This section finds, by SevenNet-0 calculations in SevenNet, the share of Mg replaced by Ca at which the formation energy of Mg4OF6 (P4_2/nmc) comes within 0.02 eV/atom of -3.33 eV/atom. Calculations are available only at 0, 12.5, 50, 75 and 100 %.

An initial calculation at 75 % gives -3.59 eV/atom. Too low, and with a single point the direction is undetermined. A second run at 100 % yields -3.72 eV/atom.

A straight line through the last two results puts the target near 25 %. At 12.5 %, the nearest setting available, the value is -3.33 eV/atom. This is within the tolerance of the target, and the search ends.